The aim here is to find the biaxial strain in the (010) plane at which Si2N2O (Cmc2_1) has a band gap of 5.287 eV, give or take 0.050 eV, using calculations with PBEsol in ABINIT. Before any of these values were calculated, the structures were relaxed using PBE. The choice is limited, as the calculations can be carried out only at -3, -1.5, 0, +1.5 and +3 %.

We begin at 0 %, which yields 4.829 eV.

Too low, then. Since one result says nothing about the direction of change, a further run follows at +1.5 %, producing 4.564 eV.

A linear estimate from the last two runs points to roughly −2.6 %, so the next run is at −3 %, the nearest available, giving 5.314 eV.

This falls within the tolerance of the target, and the search ends after three runs.

The full sequence of calculations, as described above, is set out in the table below.

| strain (%) | band gap (eV) |
|---|---|
| 0 | 4.829 |
| 1.5 | 4.564 |
| −3 | 5.314 |